Target: an effective hole mass of 0.526 mₑ, within 0.050 mₑ, among 8 crystals that contain hafnium. Candidates are run one by one with PBE in CP2K. Candidates and their minimum direct gap, known from earlier calculations:

```
candidate,structure,minimum direct gap (eV)
Hf3TiS8,I-42m,0.7
SrHfS3,cubic perovskite,1.3
HfTiO4,Pmmn,2.2
Hf2TiPb3O9,P4/mmm,1.6
Zr2HfSiO8,I-4,4.1
Hf2GeSnO8,Cmm2,2.2
HfGeO4,Pmn2_1,1.7
Ca2HfSnO6,Fm-3m,3.5
```

Among crystals that contain hafnium, a larger minimum direct gap has mostly gone with a larger effective hole mass in earlier results, and the choice follows this. The first candidate is HfTiO4. Its effective hole mass comes out at 1.199 mₑ. That is too high, so a crystal with a smaller minimum direct gap is next: Hf3TiS8, at 0.7 eV. It gives 0.546 mₑ. That matches the target of 0.526 mₑ, so this is the crystal sought. The search ends after two runs.